**Finding a crystal with a given formation energy among crystals that contain zinc**

There are 16 crystals that contain zinc to choose from. The aim is a formation energy of −2.355 eV/atom, within 0.050 eV/atom. Candidates are calculated one after the other with PBE in VASP.

The mean nearest-neighbour distance of each candidate is known from earlier calculations. The values are listed below.

```
candidate            mean nearest-neighbour distance (Å)
Mg2ZnTe2S (P3m1)                                   2.603
MgZnGe2O4 (Cmmm)                                   2.169
MgZnCd3Te4Se (C222)                                2.727
MgZn3HgTe5 (R3m)                                   2.710
ZnCdO2 (P3m1)                                      2.064
Mg4ZnTe3S2 (R3m)                                   2.588
ZnCu2 (I4/mmm)                                     2.544
Li2ZnAg4Pb (R-3m)                                  2.734
Cs5KZnSe4 (Cc)                                     3.101
ZnPb3 (Fm-3m)                                      3.342
Zn3In (Pmm2)                                       2.765
ZnSnO2 (P3m1)                                      2.093
Zn4Te2SeS (P2/m)                                   2.694
MnZnSe2 (R3m)                                      2.505
Mg3ZnO4 (Cm)                                       1.988
ZnCdO2 (Cm)                                        2.055
```

Earlier results suggest a rule that holds for crystals that contain zinc. Where the mean nearest-neighbour distance is larger, the formation energy is mostly higher as well. We follow this rule in choosing candidates.

We begin with Zn4Te2SeS. The result is −0.269 eV/atom. This is too high. The next candidate should have a smaller mean nearest-neighbour distance. We take Mg3ZnO4, with a mean nearest-neighbour distance of 1.988 Å. It gives −2.359 eV/atom. The calculation for Mg3ZnO4 gives −2.359 eV/atom, which meets the target of −2.355 eV/atom. This required two runs.